## Which strain along [11-20] under uniaxial stress brings NbN (WC type) to the set mean nearest-neighbour distance

This search looks for the strain along [11-20] under uniaxial stress that brings the mean nearest-neighbour distance of NbN (WC type) to 2.2179 Å, within 0.0009 Å, using AM05 in SIESTA. Runs are possible only at -3, -2, -1 and 0 %.

At −1 % the result is 2.2115 Å. Current result too low, and stretching a crystal usually moves its atoms apart, so the search moves to 0 %. Result: 2.2175 Å. Target reached within the tolerance after two runs, so no further runs are needed.